Which of 13 crystals of two elements has a minimum direct gap of 1.0 eV, within 0.2 eV? We calculate the minimum direct gap for one candidate at a time, with r2SCAN+D3(BJ) in GPAW 26.7.0. Before these calculations, all structures had been relaxed with PBE.

Each candidate's mean atomic mass is known in advance. It is listed below.

```
candidate    structure  mean atomic mass (u)
SiO2            P3_221                  20.0
AlP           wurtzite                  29.0
B6P               R-3m                  13.7
SiC           wurtzite                  20.0
AlH3              R-3c                   7.5
InP               R-3m                  72.9
SiO2               R32                  20.0
SnO2            P3_221                  50.2
ZnO          rock salt                  40.7
ZnS           wurtzite                  48.7
ZnO        zinc blende                  40.7
SnO2               R32                  50.2
GaN           wurtzite                  41.9
```

For crystals of two elements, earlier results link mean atomic mass and minimum direct gap. Where the mean atomic mass is higher, the minimum direct gap is mostly smaller. This helps us pick candidates. We start with GaN. The result is 2.3 eV. Too high. We need a higher mean atomic mass, so we take SnO2 (P3_221) (50.2 u). It gives 2.4 eV. The rule of thumb did not work for SnO2 (P3_221). Its result lies further from the target. The mean atomic mass is only part of the story. We go on. Because the result is too high, a candidate with a higher mean atomic mass followed, namely InP with 72.9 u. The calculated value is 0.8 eV. The result is close enough to 1.0 eV, and the search stops here.